We are looking for a crystal with a density of states near the Fermi level of 0.33 states/eV per atom, give or take 0.06 states/eV per atom, among 8 crystals of the WC type. Each candidate is calculated in turn with PBE, using FLEUR MaX-R8.1. The geometries used here come from an earlier relaxation with LDA. Known values of mean atomic mass for all candidates:

```
candidate,mean atomic mass (u)
NbCu,78.23
AlCu,45.26
YSc,66.93
MgZn,44.84
TaCu,122.25
LuY,131.94
BeAl,18.00
TiCu,55.71
```

For crystals of the WC type, earlier data show a higher density of states near the Fermi level mostly accompanying a higher mean atomic mass. That trend informs which candidate comes next.

The calculation for TiCu, the first candidate, gives 0.99 states/eV per atom. Above target, hence a candidate with a lower mean atomic mass: BeAl, with 18.00 u, giving 0.39 states/eV per atom. That is the one. Two runs in all.